Using VASP 6.6.1 with PBEsol, we search for the share of Ti replaced by Sn at which the lattice parameter c of TiO2 (P6_3/mmc) equals 10.22 Å within 0.03 Å. The set of available settings is limited to 0, 25, 50, 75 and 100 %.

The first run, at 0 %, gives 9.62 Å. At the extreme setting the value is too low. With no setting further out to try, the search has to continue on the opposite side, and 50 % is the next candidate. Its result is 9.93 Å. A straight line through the last two runs reaches the target at about 97 %. The nearest available setting is 100 %, which gives 10.21 Å. This is within the tolerance, so the search stops here.